Using the unnamed code with PBEsol, we screen 10 crystals that contain silicon one by one for a Debye temperature of 372.42 K within 10.00 K.

The mean atomic mass, already known, is listed for each candidate:

| candidate | structure | mean atomic mass (u) |
|---|---|---|
| Si6SnC | Pm | 37.4 |
| LuRu3Si2 | P6/mmm | 89.1 |
| AgSi2P3 | Cm | 42.8 |
| SiSn5 | P-3m1 | 103.6 |
| TiSiO4 | Cmmm | 23.3 |
| YPd2Si2 | I4/mmm | 71.6 |
| TiZn3NiSiO8 | R3m | 32.8 |
| Zr4Si7Ge | Cm | 52.8 |
| Ru2SiGe | P2_1 | 75.7 |
| SiGe6Sn5 | P31m | 88.1 |

Earlier results for crystals that contain silicon show that a higher mean atomic mass mostly goes with a lower Debye temperature, which guides the choice.

1. For AgSi2P3, the first candidate, the Debye temperature is 414.71 K.
2. The result exceeds the target. Next is Zr4Si7Ge, with a higher mean atomic mass of 52.8 u, which yields 557.70 K.
3. The result of Zr4Si7Ge moved away from the target, against the rule of thumb, so the mean atomic mass is not all that counts. The search continues. Since the value lies above the target, we turn to YPd2Si2, whose mean atomic mass is higher at 71.6 u. It gives 374.33 K.

With this result, the crystal matching 372.42 K is found.